### Volume per atom of AlInO3 (R3m) as a function of biaxial strain in the (11-20) plane

Problem: find the biaxial strain in the (11-20) plane for which the volume per atom of AlInO3 (R3m) equals 10.62 Å³ within a tolerance of 0.02 Å³. Calculations use PBEsol in VASP 6.6.1. Consider only -3, -2, -1 and 0 %, since runs at any other setting are not possible here.

At -1 %, the calculation yields 10.82 Å³. With the value too high, the next setting is chosen on the side indicated by the fact that stretching a crystal usually gives it more volume. This is -2 %, and the result is 10.71 Å³. A straight line through the last two runs reaches the target at about -2.8 %. The nearest available setting is -3 %, which gives 10.62 Å³. The tolerance is satisfied, and the search is complete.

All runs are tabulated below in the order performed.

| strain (%) | volume per atom (Å³) |
|---|---|
| -1 | 10.82 |
| -2 | 10.71 |
| -3 | 10.62 |